Task: find which of 8 crystals of space group P3m1 has a maximum zone-centre phonon frequency without LO shift of 299.01 cm⁻¹, within 20.00 cm⁻¹. The maximum zone-centre phonon frequency without LO shift is calculated for one candidate at a time with LDA in VASP. The candidates and their bulk moduli, as obtained in earlier calculations, are listed here.

```
candidate,bulk modulus (GPa)
Ga2InAs2N,79
Zn3TeS2,71
Al2PN,122
CaZnO2,109
Zn2TeSe,61
Hg3TeS2,57
Sc2Al3GaN6,251
Al3AsP2,85
```

In earlier results for crystals of space group P3m1, bulk moduli and maximum zone-centre phonon frequencies without LO shift mostly moved in the same direction: a higher bulk modulus, a higher maximum zone-centre phonon frequency without LO shift. This trend guides the selection here. First candidate: Zn2TeSe. Calculated maximum zone-centre phonon frequency without LO shift: 220.92 cm⁻¹. Since the result is below target, Al3AsP2 is chosen for its higher bulk modulus of 85 GPa. It gives 438.57 cm⁻¹. A straight line through the last two results puts the target at a bulk modulus of about 70 GPa. Of the remaining candidates, Zn3TeS2 (71 GPa) is nearest. It gives 338.88 cm⁻¹. Result of three runs: the target of 299.01 cm⁻¹ was not reached. According to the data collected and the rule used to choose candidates, the wanted crystal should have its bulk modulus between 61 GPa and 71 GPa. No untried candidate lies in that interval. The nearest value was 338.88 cm⁻¹, for Zn3TeS2.